8 films with (001) faces. Looking for an ionisation energy of 5.0 eV (within 0.1 eV). One calculation per candidate, r2SCAN in VASP 6.6.1. Mean nearest-neighbour distance of the candidates, from earlier calculations:

| candidate | crystal structure | film | mean nearest-neighbour distance (Å) |
|---|---|---|---|
| Ag2CO3(001) | P2_1/m | 9.8 Å | 1.5728 |
| PbF2(001) | P4_12_12 | 6.0 Å | 2.3307 |
| NaBiF6(001) | Fm-3m | 13.0 Å | 2.0338 |
| CaSe(001) | rock salt | 11.8 Å | 2.9384 |
| BaSe(001) | rock salt | 10.0 Å | 3.2761 |
| SrS(001) | rock salt | 12.0 Å | 2.9882 |
| NbAlO4(001) | C2/m | 12.3 Å | 1.8586 |
| Cu2S(001) | P4_32_12 | 5.2 Å | 2.1742 |

Among films with (001) faces, earlier results link a larger mean nearest-neighbour distance to a lower ionisation energy in most cases. The choice follows this.

1. Started with SrS(001). Got 4.7 eV.
2. Too low a result points to a smaller mean nearest-neighbour distance, and CaSe(001), at 2.9384 Å, is calculated next, yielding 5.0 eV.

This is the crystal we were looking for. The search ends.